# Memo: effective electron mass requirement and candidate selection among crystals of four elements

Question: which of 14 crystals of four elements has an effective electron mass of 0.29 mₑ, within 0.02 mₑ? The effective electron mass is calculated for one candidate at a time with PBEsol in VASP.

From earlier calculations, the minimum direct gap of each candidate is:

```
candidate   structure  minimum direct gap (eV)
K2Al2Sb2O7      P-3m1                    3.549
Na3CaLuSe4      P-43m                    2.539
Li2AlInSe4        I-4                    2.161
Al3BiAsP         Imm2                    0.634
In4CdP4Se         R3m                    0.412
CaMg2CdTe4         Cm                    1.780
Mg4CdSe3S2      I-4m2                    1.979
Li2YTe2F         Cmmm                    0.895
Li2Tl2SnS4       Ibam                    2.057
YScAl4N6           Cm                    2.693
Zn2Al3GaO8         Cm                    2.282
ZnCdS2O8         Amm2                    3.675
MgCdTeSe         Pmm2                    1.149
LaYH6O6           P-6                    3.703
```

Guided by earlier results for crystals of four elements, where a larger minimum direct gap mostly came with a larger effective electron mass, the search picks candidates accordingly.

Al3BiAsP was calculated first and gives 0.11 mₑ.

Too low. Moving to a larger minimum direct gap, the next candidate is CaMg2CdTe4 (1.780 eV), which gives 0.18 mₑ.

On a linear estimate, the target corresponds to a minimum direct gap of about 3.581 eV. Running K2Al2Sb2O7, the closest remaining candidate at 3.549 eV, gives 0.68 mₑ.

Drawing a straight line through the last two points places the target near a minimum direct gap of 2.169 eV. Li2AlInSe4 (2.161 eV) is nearest among those left and gives 0.25 mₑ.

Linear estimate from the last two results: a minimum direct gap of about 2.290 eV. The closest candidate left is Zn2Al3GaO8, at 2.282 eV, which yields 0.30 mₑ.

The crystal meets the requirement, so no further candidates are checked. Total: five runs.